Which of 11 crystals that contain antimony has a density of 5.64 g/cm³, within 0.10 g/cm³? I calculated the density with PET-OMat-S in UPET, one candidate at a time. The mean atomic mass of each candidate is already known and is listed below.

| candidate | structure | mean atomic mass (u) |
|---|---|---|
| AlIn7Sb2P6 | Pm | 79 |
| InAlSb2 | P-6m2 | 96 |
| PdBiSb | P-1 | 146 |
| NiAgSb2 | P-3m1 | 103 |
| B5Sb3As2 | R3m | 57 |
| In4Sb3P | Pmm2 | 107 |
| Ga5SbAs4 | Cm | 77 |
| Ba2TaSbS6 | R-3 | 77 |
| Ga2InSb2N | P3m1 | 85 |
| GaAlSb2 | P-4m2 | 85 |
| Ca2Pb3Sb3 | P-4m2 | 133 |

I relied on a trend seen in earlier results for crystals that contain antimony: where the mean atomic mass is higher, the density is mostly higher as well.

The first candidate is Ba2TaSbS6, and its density comes out as 4.94 g/cm³. Too low, so I looked for a higher mean atomic mass and took Ga2InSb2N (85 u). The result is 5.56 g/cm³. This crystal is the one I was looking for.